The target is a mean nearest-neighbour distance of 2.394 Å for LuYNi4Si4 (C2/m), with a tolerance of 0.001 Å. The setting to be varied is the biaxial strain in the (001) plane. All runs use PBEsol in VASP. Runs are possible at -1.5, -0.75, 0, +0.75 and +1.5 %, and at no other setting.

We begin at -0.75 %. The result is 2.404 Å. The current value is too high. We recall that stretching a crystal usually moves its atoms apart. This points to -1.5 % as the next setting, and the calculation gives 2.395 Å. This is within the tolerance. No further run is needed.